Calculations with r2SCAN in VASP 6.6.1 serve to determine the biaxial strain in the (001) plane at which AlGaSbAs (Pmm2) reaches a volume per atom of 25.681 Å³, within 0.030 Å³. Calculations can be carried out only at the following settings: -2.4, -1.6, -0.8 and 0 %.

The search starts at 0 %, which gives 25.923 Å³.

Because stretching a crystal usually gives it more volume, a value that is too high indicates which side to search next. The choice is -0.8 %, giving 25.699 Å³. The search is complete, since this value is within the tolerance.